# Finding the strain along [100] under uniaxial stress that gives MnCoNi2 (Pmmm) a chosen volume per atom

What strain along [100] under uniaxial stress gives MnCoNi2 (Pmmm) a volume per atom of 10.533 Å³, within 0.009 Å³? PBEsol calculations in VASP 6.6.1 provide the answer. Calculations are available only at -3, -2, -1 and 0 %.

The first result, at 0 %, is 10.654 Å³. So far the result is too high, and stretching a crystal usually gives it more volume. The search therefore continues with −2 %, giving 10.538 Å³. This meets the target of 10.533 Å³ within the tolerance after two runs.